In this example we had 11 crystals of two elements and wanted to find one with an electronic permittivity of 5.70, within 0.30. We calculated the electronic permittivity with PBE+D3(BJ) in Quantum ESPRESSO 7.5, one candidate at a time.

The following table shows the minimum direct gap for each candidate, taken from earlier calculations.

<table>
<tr><th>candidate</th><th>structure</th><th>minimum direct gap (eV)</th></tr>
<tr><td>SiS2</td><td>CdI2 type</td><td>1.97</td></tr>
<tr><td>MgCl2</td><td>CdI2 type</td><td>5.55</td></tr>
<tr><td>ZnCl2</td><td>R-3m</td><td>4.30</td></tr>
<tr><td>AlAs</td><td>zinc blende</td><td>1.99</td></tr>
<tr><td>SbI3</td><td>R-3</td><td>2.02</td></tr>
<tr><td>AlSb</td><td>zinc blende</td><td>1.54</td></tr>
<tr><td>BiI3</td><td>R-3</td><td>2.39</td></tr>
<tr><td>CsF</td><td>rock salt</td><td>5.76</td></tr>
<tr><td>AlP</td><td>zinc blende</td><td>3.32</td></tr>
<tr><td>BaI2</td><td>Pnma</td><td>3.29</td></tr>
<tr><td>AlN</td><td>zinc blende</td><td>4.12</td></tr>
</table>

Among crystals of two elements, a larger minimum direct gap had mostly gone together with a lower electronic permittivity in earlier results. This pattern helped us decide which candidate to try. Our first calculation was for BaI2, which gave 4.47. Too low. We moved to a crystal with a smaller minimum direct gap and chose SbI3, at 2.02 eV. Its result was 7.58. A straight line through the last two results put the target at a minimum direct gap of about 2.79 eV. Of the candidates left, BiI3 came nearest (2.39 eV), and it gave 6.81. At this point the search stopped without a match. Based on the results so far and the rule that guided the search, the crystal we wanted should have had a minimum direct gap between 2.39 eV and 3.29 eV, but none of the untried candidates fell in that range. The closest result came from BiI3, with 6.81.